For 8 crystals of space group I4/mmm that contain oxygen, a minimum direct gap of 5.3 eV is sought, within 0.1 eV. One candidate at a time is calculated, using HSE03 in the unnamed code. For the structures, an earlier relaxation with PBEsol was used.

The mean atomic mass of each candidate is available beforehand. It is shown here.

```
candidate   mean atomic mass (u)
Ba8Bi4H2O                 130.17
Mg3In2O5F2                 35.05
Ba8P4H2O                   82.70
Ca2GeO4                    30.97
Ba3In2O5F2                 63.30
Ba8As4H2O                  94.42
Ba8Sb4H2O                 106.91
In2Pb3O5F2                 80.77
```

Earlier results for crystals of space group I4/mmm that contain oxygen show that those with a higher mean atomic mass mostly have a smaller minimum direct gap. This is used to guide the choice. The search begins with Mg3In2O5F2. It gives 2.3 eV. This is too low. So a crystal with a lower mean atomic mass is taken next: Ca2GeO4, with 30.97 u. It gives 5.3 eV. With this crystal, the search is complete after two runs.